### Search among films that contain platinum for a crystal with a prescribed surface energy

Calculations with UPET 0.3.1 at the PET-OMAD-S level were carried out candidate by candidate to find which of 15 films that contain platinum has a surface energy of 1.436 J/m² within 0.060 J/m².

For each candidate, the table below gives the mean nearest-neighbour distance obtained in earlier calculations.

```
candidate       crystal structure    film  mean nearest-neighbour distance (Å)
PtSn2(111)               fluorite  11.3 Å                                2.747
Cu3Pt(111)             Cu3Au type   6.5 Å                                2.555
PtIrSi2(100)               Pmn2_1   3.5 Å                                2.379
AgAu2Pt3(010)                Amm2   5.5 Å                                2.641
PtGe(100)                    Pnma   8.6 Å                                2.470
AgPtBi2(11-20)              P-3m1   8.9 Å                                2.753
PtP2(001)                    Pa-3   8.5 Å                                2.240
CdPt2Sn(11-20)              P-6m2   6.2 Å                                2.663
Al2PtIr(110)               P4/mmm   8.2 Å                                2.570
HgPt3(111)             Cu3Au type   9.2 Å                                2.761
VPt2(001)                    Immm  12.6 Å                                2.658
PdPtSi2(010)               Pmc2_1  12.2 Å                                2.397
PtSb(10-10)             NiAs type   7.3 Å                                2.705
TiPtSiGe(100)              Pmn2_1   3.6 Å                                2.391
Al4Pt(110)                   I4/m  13.1 Å                                2.562
```

Among films that contain platinum, a larger mean nearest-neighbour distance has mostly gone with a lower surface energy in earlier results, and the choice of candidates is guided by this.

We began with PtGe(100), whose surface energy comes out as 1.503 J/m².

Being too high, this led us to a candidate with a larger mean nearest-neighbour distance, namely Cu3Pt(111) (2.555 Å), for which the calculation gives 1.657 J/m².

For Cu3Pt(111), the result moved away from the target rather than toward it, indicating that more than the mean nearest-neighbour distance is at play. With the result above the target, we turned to AgAu2Pt3(010), whose mean nearest-neighbour distance of 2.641 Å is larger, and found 1.460 J/m².

This crystal is therefore the one that was looked for, and the search ends after three runs.